# ZrNCl (R-3m): the biaxial strain in the (0001) plane required for a given effective hole mass

Calculations with LDA in CP2K were used to find the biaxial strain in the (0001) plane at which ZrNCl (R-3m) has an effective hole mass of 0.681 mₑ, within 0.006 mₑ. No runs can be made at settings other than -4.5, -3, -1.5 and 0 %.

The search was started at 0 %, where 0.819 mₑ was obtained. Since the first run already used an extreme setting and its value came out too high, the search could only continue in one direction. The next run was made at -1.5 %, which gave 0.751 mₑ. A straight line through the last two runs reaches the target at about -3.0 %. The nearest available setting, -3 %, was run next and gave 0.700 mₑ. The direction was right but the step too short, so the search went on to -4.5 %, which gave 0.668 mₑ. The search ended without a suitable setting. The results for -4.5 % and -3 %, which are neighbours among the available settings, enclose the target of 0.681 mₑ, yet both lie outside the tolerance. -4.5 % comes closest, at 0.668 mₑ, and linear interpolation between the two gives about -3.9 % for the target.